Searching crystals that contain zirconium for a target elastic constant C11

The question is which of 16 crystals that contain zirconium has an elastic constant C11 of 162.17 GPa, within 10.00 GPa. I calculated candidates one at a time using PBEsol in VASP 6.6.1.

The table below gives the volume per atom of each candidate, taken from earlier calculations.

| candidate | structure | volume per atom (Å³) |
|---|---|---|
| ZrVSi2 | P4/mmm | 16.7 |
| Mg4ZrSnO8 | F-43m | 11.4 |
| BaZrO3 | I4/mcm | 14.7 |
| ZrPtSi | half-Heusler | 18.7 |
| ZrMoCN | P4/mmm | 11.0 |
| Ba3ZrPb2O9 | P-3m1 | 15.4 |
| ZrBeSi | P6_3/mmc | 14.3 |
| ZrGaCo2 | Heusler | 13.4 |
| ZrSnPb2O6 | P4/mmm | 13.9 |
| ZrNbC | R3m | 15.2 |
| ZrCr2 | cubic Laves | 14.6 |
| ZrHfZn | I4mm | 19.4 |
| ZrSiTe | P4/nmm | 20.8 |
| Zr2TiC3 | I4/mmm | 11.9 |
| ZrPd3 | Cu3Au type | 15.6 |
| ZrSiGeSnO8 | I-4m2 | 11.3 |

For crystals that contain zirconium, earlier results point to a pattern: a larger volume per atom usually comes with a lower elastic constant C11. That is what I went by here.

I started with Zr2TiC3, which gives 464.04 GPa.

Above the target, so I went to a larger volume per atom. ZrHfZn (19.4 Å³) gives 163.06 GPa.

That matches the target of 162.17 GPa within the tolerance, so this crystal is the one, found after two runs.